We sought which of 11 crystals of four elements has a maximum zone-centre phonon frequency without LO shift of 425 cm⁻¹, within 20 cm⁻¹, calculating the maximum zone-centre phonon frequency without LO shift one candidate at a time with PBE in SIESTA. Table entries below give the bulk modulus of each candidate as known from earlier calculations.

| candidate | structure | bulk modulus (GPa) |
|---|---|---|
| Hg4TeSeS2 | P3m1 | 56.0 |
| Ga3InSb2As2 | Amm2 | 48.2 |
| AlGa2SbP2 | P3m1 | 63.6 |
| TiNbW2O8 | Pmmm | 249.4 |
| NaZn2TlF6 | Pmm2 | 67.9 |
| Na2TaNbO6 | R3 | 114.8 |
| ZnHgTeSe | P3m1 | 45.5 |
| CaMn2AsP | P3m1 | 60.4 |
| Sr2MgBiO6 | Fm-3m | 97.2 |
| La2MgAu2Sn | P3m1 | 54.7 |
| Na2MoSnO6 | R-3 | 126.7 |

For crystals of four elements, earlier results indicate that the maximum zone-centre phonon frequency without LO shift is mostly higher where the bulk modulus is higher. We use this to guide the choice.

1. We began with CaMn2AsP, whose maximum zone-centre phonon frequency without LO shift comes out as 340 cm⁻¹.
2. Being too low, this led us to a candidate with a higher bulk modulus, namely NaZn2TlF6 (67.9 GPa), for which the calculation gives 468 cm⁻¹.
3. Being too high, this led us to a candidate with a lower bulk modulus, namely AlGa2SbP2 (63.6 GPa), for which the calculation gives 414 cm⁻¹.

As this value agrees with 425 cm⁻¹ within the tolerance, this is the crystal sought, and the search ends here.